### Finding a crystal with a set volume per atom among crystals that contain titanium

Which of 11 crystals that contain titanium had a volume per atom of 11.74 Å³, within 0.50 Å³? We calculated one candidate after another with PBEsol in VASP. The mean atomic mass was already known for each candidate and is listed below.

| candidate | mean atomic mass (u) |
|---|---|
| KTiPCl (R3m) | 38 |
| TiCdCu2Te4 (I-42m) | 100 |
| Ti4H5 (P-42m) | 22 |
| ZrTiCN (R3m) | 41 |
| TiAl4Co6Mo (I4/mmm) | 50 |
| Zr2Hf3TiN6 (P2/m) | 71 |
| La2MgTiO6 (R-3) | 45 |
| TiNi2O4 (spinel) | 33 |
| Ti2AlCu (P4/mmm) | 47 |
| Ti5W3C4 (R3m) | 70 |
| TiHgPd2 (Heusler) | 115 |

Earlier results for crystals that contain titanium showed that those with a higher mean atomic mass mostly had a larger volume per atom, and this guided the choice.

We started with Ti5W3C4, which gave 12.57 Å³.

The value exceeded the target, so we moved to a lower mean atomic mass and took TiAl4Co6Mo (50 u), which gave 11.68 Å³.

This was the crystal the search had been looking for, found after two runs.